# Screening crystals of three elements for a given effective electron mass

Among 12 crystals of three elements, one with an effective electron mass of 0.33 mₑ, within 0.01 mₑ, is sought. Calculations use PBEsol in GPAW, for one candidate at a time. The following table lists the band gap of the candidates. All values come from earlier calculations.

| candidate | band gap (eV) |
|---|---|
| Cs5RbF6 (P-3m1) | 5.4 |
| Al2HgS4 (I-4) | 2.2 |
| NbFeBi (half-Heusler) | 0.6 |
| Al2InAs3 (I-4m2) | 1.0 |
| Cs4PCl (P-6m2) | 0.3 |
| NaMgF3 (Pnma) | 6.9 |
| SnSiO4 (Pnc2) | 2.5 |
| YAl2N3 (Cmc2_1) | 2.2 |
| B3SbP2 (I-4m2) | 0.5 |
| ZnHg2Te3 (C2) | 0.3 |
| Mg4Ta2O9 (P-3c1) | 4.2 |
| LuAlO3 (R3c) | 5.1 |

Earlier results for crystals of three elements show that those with a larger band gap mostly have a larger effective electron mass. This guides the choice of candidate.

For LuAlO3, the first candidate, the effective electron mass is 0.38 mₑ.

Too high. The next candidate should have a smaller band gap. Mg4Ta2O9, at 4.2 eV, gives 1.12 mₑ.

Mg4Ta2O9 does not follow the rule of thumb. Its result is further from the target. Other factors besides the band gap must matter. We go on. Since the result is too high, Cs4PCl comes next. Its band gap of 0.3 eV is smaller. The calculation gives 0.25 mₑ.

From the last two results, a linear estimate gives a band gap of about 0.7 eV. Among the remaining crystals, NbFeBi is nearest, at 0.6 eV. The calculation gives 0.33 mₑ.

This is the crystal that was looked for. The search took four runs.